Which of 16 crystals that contain sulfur had a density of 4.30 g/cm³, within 0.10 g/cm³? To find out, we calculated the density of one candidate at a time, using r2SCAN in the unnamed plane-wave code. For every candidate, the mean atomic mass was known in advance. It is given in the table below.

| candidate | mean atomic mass (u) |
|---|---|
| Cd6Se5S (P3m1) | 91.8 |
| Ga2S3 (R-3c) | 47.1 |
| CaHgSO (P6_3mc) | 72.2 |
| CsCrS2 (R-3m) | 62.3 |
| Ca3SiS (Imma) | 36.1 |
| Al2AgAuS4 (I-4) | 60.9 |
| Cd2TeS (R3m) | 96.1 |
| HfSO5 (Pnma) | 41.5 |
| Hf2SiGeS2 (P-4m2) | 87.0 |
| BeCu2SiSeS3 (Cm) | 42.4 |
| Zn2Hg2TeSe2S (P3m1) | 106.2 |
| InAg2BS4 (I-4) | 58.7 |
| SiSnS (P4/nmm) | 59.6 |
| Cd3Se2S (Immm) | 87.9 |
| Zn2SeS (P-4m2) | 60.4 |
| MgPbS2 (I4/mcm) | 73.9 |

Our choice was guided by earlier results for crystals that contain sulfur. In those, a higher mean atomic mass had mostly come with a higher density.

Our first calculation was for Zn2SeS, which gave 4.76 g/cm³.

We were above the target. Following the rule of thumb, we tried InAg2BS4, whose mean atomic mass of 58.7 u is lower. The result was 4.82 g/cm³.

The result for InAg2BS4 moved away from the target, against the rule of thumb. So the mean atomic mass was not all that mattered. We continued the search. Since the value was too high, the next candidate needed a lower mean atomic mass. We took Ga2S3 (47.1 u), which gave 4.30 g/cm³.

That was close enough, and we had found the crystal we were after.